# Search for the biaxial strain in the (11-20) plane that gives Sc2GaInO6 (R3) the wanted in-plane stress

Calculations with MACE-MPA-0 (MACE 0.3.16) were used to establish which biaxial strain in the (11-20) plane brings the in-plane stress of Sc2GaInO6 (R3) to −5.858 GPa, with a tolerance of 0.500 GPa. Runs are restricted to -2, -1, +1 and +2 %.

A value of 2.500 GPa is obtained in the first run, at +1 %.
Because more stretching needs more tensile stress, a result that is too high points to −1 % as the next setting. That run gives −2.725 GPa.
A linear estimate from the last two points puts the target near −2.2 %, so the next run is at −2 %, the closest available setting. It yields −5.654 GPa.
The result meets the target of −5.858 GPa within the tolerance, which ends the search.